### Strain along [1-100] under uniaxial stress and the transverse strain of Co2Ir (P3m1)

Calculations with MACE-MPA-0 in MACE 0.3.16 are used to find the strain along [1-100] under uniaxial stress at which Co2Ir (P3m1) attains a transverse strain of -0.28 %, to within 0.03 %. Runs can be carried out at -1, -0.5, +0.5 and +1 %, and at no other setting.

The first run, at +0.5 %, gives -0.14 %. Physical reasoning fixes the next step. The present value is too high, and a crystal that is stretched in one direction usually shrinks across it, so the search continues with +1 %, giving -0.27 %. This is within the tolerance, and the search ends after two runs.